The task is to find the strain along [111] under uniaxial stress at which CoSi (P2_13) has a density of 6.802 g/cm³, to within 0.005 g/cm³. The calculations use r2SCAN in VASP. Keep in mind that runs exist only for -1, 0, +1 and +2 %, so the answer must be one of these settings.

The search starts at 0 %, and the value there is 6.864 g/cm³.

The value so far is too high. Since stretching a crystal usually lowers its density, the next setting to try is +2 %, which gives 6.801 g/cm³.

Since this lies within the tolerance, the search is finished.